We asked at which share of Si replaced by Au the maximum gap near the Fermi level of SiO2 (P4_12_12) reaches 2.846 eV, to within 0.070 eV, and answered this with r2SCAN calculations in the unnamed plane-wave code. Runs could be performed only at 0, 6.25, 12.5 and 25 %.

The first run, at 6.25 %, gives 2.978 eV. This is too high, and a single run does not show in which direction to move, so a second run was made at 0 %. It gives 6.341 eV. The value moved away from the target instead of toward it. A run on the other side, at 25 %, yields 2.430 eV.

The target therefore lies between the results at 6.25 % and 25 %, so the next run is at 12.5 %, between the two. It gives 2.805 eV. This is within the tolerance, so the search is complete. Interpolation between the runs suggests that the value equals 2.846 eV at about 11.02 %.

Each run mentioned in the text appears in the table below, arranged in the order of calculation.

```
share replaced (%)  max. gap near the Fermi level (eV)
6.25                                             2.978
0                                                6.341
25                                               2.430
12.5                                             2.805
```